We search for the pressure at which the density of AlIn3Sb2N2 (Cmm2) reaches 5.91 g/cm³ within 0.01 g/cm³, using rev-vdW-DF2 calculations in CP2K. The available settings are limited to 0, 1, 2 and 3 GPa.

A first run at 0 GPa gives a value of 5.81 g/cm³. The current value is too low. Since pressure raises the density, the next run uses 1 GPa and gives 5.91 g/cm³. The result meets the target of 5.91 g/cm³ within the tolerance, so the search stops after two runs.